### Which of the crystals that contain bromine has the target band gap?

Among 13 crystals that contain bromine, we want one whose band gap comes to 1.12 eV, within 0.20 eV. Calculations run one candidate at a time with PBE+D3(BJ) in Quantum ESPRESSO. The geometries come from an earlier relaxation with PBE. The mean atomic mass of each candidate is known beforehand and is shown below.

| candidate | mean atomic mass (u) |
|---|---|
| CsSrBr3 (P1) | 92 |
| AgBr (zinc blende) | 94 |
| Rb2SrSnBr6 (P2_1/c) | 86 |
| K3BrCl2 (Immm) | 45 |
| K3I2Br (P-3m1) | 75 |
| Cu3I2Br (Imm2) | 87 |
| Bi4PBrO4 (C2/m) | 101 |
| CuHgSBr (Pmma) | 94 |
| Rb2BaSrBr6 (P2_1/c) | 88 |
| Rb2TeBr6 (Fm-3m) | 86 |
| Na2BrCl (P4/mmm) | 40 |
| CsBr (CsCl type) | 106 |
| Rb2SrCaBr6 (P2_1/c) | 78 |

For crystals that contain bromine, earlier calculations suggest that the mean atomic mass and the band gap tend to move in opposite directions: a higher mean atomic mass mostly means a smaller band gap. That guides which candidate to try.

1. The first candidate is Rb2SrSnBr6, and its band gap comes out as 1.75 eV.
2. Being too high, this points towards a higher mean atomic mass. The candidate AgBr, with a mean atomic mass of 94 u, gives 1.12 eV.

With that, the crystal we were after is found, after two runs.